Using PBE in VASP, runs at several settings of strain along [0001] under uniaxial stress are made until the minimum direct gap of GaN (wurtzite) lies within 0.010 eV of 1.620 eV. The setting must be one of -2, -1, 0, +1 and +2 %, as no other runs are possible.

Starting at −2 %, the result is 1.772 eV.
Result of the first run: too high, at an extreme setting. That leaves the settings on one side only. Next: 0 %, which gives 1.712 eV.
From the last two runs, a linear estimate gives about +3.1 %. Of the settings available, +2 % is nearest: 1.535 eV.
Drawing a straight line through the last two results puts the target at about +1.0 %, so +1 % is run next and gives 1.626 eV.
That result is close enough to the target of 1.620 eV, and the search stops after four runs.